The question is at which share of Cl replaced by Br the longitudinal speed of sound of AgCl (rock salt) reaches 3.314 km/s, within 0.010 km/s. It is answered by PBEsol calculations in VASP 6.6.1. The runs are restricted to 0, 25, 50, 75 and 100 %.

At 50 %, a value of 3.247 km/s is found in the first run.

Too low a value is found, but one run does not show the direction. A second run at 25 % gives 3.311 km/s. With this, the target of 3.314 km/s is met within the tolerance, and the search is ended.